Among 11 crystals that contain carbon, which one comes to a density of 4.22 g/cm³, within 0.20 g/cm³? To find out, LDA calculations are run in CP2K, one crystal at a time. Each candidate's mean atomic mass is known beforehand:

```
candidate            mean atomic mass (u)
Zr2CN (Pnma)                        52.12
TiC (P6_3/mmc)                      29.94
Si7C (R3)                           26.08
Si4GeC7 (P-6)                       22.42
Ti6AlSiC4 (P-6m2)                   32.53
Si3Sn2C3 (Cm)                       44.71
Si3C3N8 (Pm)                        16.60
Zr3Ti3In2C2 (Pmmm)                  67.09
Si4GeC5 (I-4)                       24.50
Sn2C (antifluorite)                 83.14
Si3Sn2C (P3m1)                      55.61
```

Among crystals that contain carbon, a higher mean atomic mass has mostly gone with a higher density in earlier results. The search uses this to pick candidates.

First calculated: Si3Sn2C3, giving 5.06 g/cm³.

The result is too high. We move to a crystal with a lower mean atomic mass, Ti6AlSiC4 (32.53 u), which gives 4.59 g/cm³.

A straight line through the last two results puts the target at a mean atomic mass of about 22.94 u. Of the crystals left, Si4GeC7 comes nearest, at 22.42 u, and gives 2.87 g/cm³.

Through the last two results a straight line suggests a mean atomic mass near 30.36 u. TiC, at 29.94 u, is the nearest of the remaining candidates and gives 4.32 g/cm³.

That matches the target 4.22 g/cm³ within the tolerance, and the search ends after four runs.